At which shear strain between [110] and [001] does the mean nearest-neighbour distance of TiCu (P4/nmm) reach 2.5692 Å, within 0.0020 Å? This is answered by calculations with r2SCAN in the unnamed code. Calculations are available only at the following settings: 0, +0.75, +1.5 and +2.25 %.

The first run, at 0 %, gives 2.5806 Å. An extreme setting was used first, and the value it produced is above the target. Because no setting lies further out, the search proceeds inward to +0.75 %, which gives 2.5702 Å. Since this value is within the tolerance, no further run is needed. In total, the search took two runs.